# Adjusting pressure to reach a chosen band gap for LiZnP (half-Heusler)

The question is at what pressure the band gap of LiZnP (half-Heusler) reaches 1.09 eV, to within 0.01 eV. It is answered by calculations with LDA in PySCF. Before these calculations, all structures were relaxed with PBEsol. For reference, the available settings are 0, 3, 6 and 12 GPa, and no others.

At 0 GPa the calculation returns 1.19 eV. As the opening run used the end-most setting and the result was too high, the search can only go one way from here. 3 GPa gave 1.13 eV.

By a linear estimate the target sits at about 5.0 GPa, so the next run is at the nearest available setting, 6 GPa. Result: 1.07 eV. Search ends without a match. The target of 1.09 eV falls between the results for 3 GPa and 6 GPa, adjacent settings, and both miss by more than the tolerance. Best available: 6 GPa, giving 1.07 eV. Linear interpolation puts the target at roughly 5.0 GPa.